Finding the strain along [0001] under uniaxial stress that gives GaN (wurtzite) a set transverse strain

We want to find the strain along [0001] under uniaxial stress at which the transverse strain of GaN (wurtzite) reaches −0.49 %, within 0.05 %. We answer this with calculations using Stillinger-Weber in LAMMPS. Only the following settings are possible for the runs: -2, -1, +1 and +2 %.

The first run is at +1 %. It gives −0.25 %.

The result was too high, so the setting had to change. From physics, a crystal that is stretched in one direction usually shrinks across it. This points to +2 %, which gave −0.49 %. This is within the tolerance, and the search is finished.